The aim is to find the strain along [100] under uniaxial stress at which Mg2Zn3O5 (Imm2) reaches a band gap of 1.35 eV, to within 0.01 eV. We use PBEsol calculations, run in VASP 6.6.1. The settings we can compute are limited to -2, -1, 0, +1 and +2 %.

Our first run is at +1 % and gives 1.37 eV. This is above the target, and one point is not enough to show which way to move. A second run at 0 % gives 1.35 eV. That is within the tolerance, so the search stops here.